Using PBEsol in VASP, we calculate the minimum direct gap of 15 crystals that contain boron one after the other until one of them comes within 0.2 eV of 4.0 eV.

The candidates and their mean nearest-neighbour distance, as known from earlier calculations, are these:

```
candidate,structure,mean nearest-neighbour distance (Å)
Al3BN4,Pm,1.74
Al3BAs4,R3m,2.31
RbMgBO3,P6_3/mmc,1.75
B2PN,I-42d,1.71
ScInB4N6,P3m1,1.63
AlAu2BSe4,I-4,2.24
YScB4N6,Cm,1.67
Ga2InB2As5,I-4m2,2.28
AlB2As3,I-4m2,2.16
Nb3B3N8,P-6,1.68
ScInB2O6,R-3,1.54
Al3B3AsN5,Cm,1.64
Ta3B3N8,P-6,1.69
Ba2CdB6O12,R-3,1.53
NaBO2,P2_1/c,1.59
```

In crystals that contain boron, as earlier results show, the minimum direct gap mostly decreases as the mean nearest-neighbour distance becomes larger. This served as our guide in the search.

For Al3BN4, the first candidate, the calculated minimum direct gap is 4.3 eV. To bring the value down, we take RbMgBO3, which has a larger mean nearest-neighbour distance (1.75 Å). This gives 4.1 eV. Since this crystal meets the target, we stop here.